The aim is to find the biaxial strain in the (0001) plane at which the volume per atom of Rb2Sn2O3 (R-3m) reaches 24.821 Å³, within 0.030 Å³. This is determined by calculations with PBE in VASP 6.6.1. Of all conceivable settings, runs are possible only at -0.5, 0, +0.5 and +1 %.

The first run, at 0 %, gave 24.613 Å³.
Because stretching a crystal usually gives it more volume, a result that is too low indicates on which side the next setting lies. +0.5 % was therefore run, giving 24.831 Å³.
The target of 24.821 Å³ is thereby met within the tolerance, and the search was stopped.